My question here is simple: what strain along [0001] under uniaxial stress brings the volume per atom of Ti3VC2N2 (R-3m) to 9.275 Å³, give or take 0.006 Å³? To find out, I ran PET-OMAD-S calculations in UPET. Only the following settings could be computed: -1.6, -0.8, 0, +0.8 and +1.6 %.

My first run, at +0.8 %, gives 9.308 Å³. So far the value was too high. It is well established that stretching a crystal usually gives it more volume, so the next setting to try was -0.8 %, and it gave 9.244 Å³. By a straight line through the last two points, the target should lie around -0.02 %. At 0 %, the nearest setting, the result is 9.277 Å³. That is close enough to the target of 9.275 Å³, so the search ends after three runs.